### Finding a wanted density among crystals with the antifluorite structure

This section looks for a density of 7.8 g/cm³ among 8 crystals with the antifluorite structure, with a tolerance of 0.3 g/cm³. Calculations use rev-vdW-DF2 in VASP and are done one by one.

The table below gives the known mean atomic mass for each candidate.

```
candidate  mean atomic mass (u)
Al2Pd                      53.5
In2Au                     142.2
Al2Au                      83.6
Li2S                       15.3
Al2Pt                      83.0
Mg2Pd                      51.7
Hf2Pd                     154.5
Na2Te                      57.9
```

Earlier data on crystals with the antifluorite structure show a trend. A higher mean atomic mass mostly comes with a higher density. Mg2Pd is calculated first. The density is 4.2 g/cm³. The result falls short of the target. We move to Al2Au, with a higher mean atomic mass of 83.6 u, and get 7.6 g/cm³. This crystal is the one that was looked for.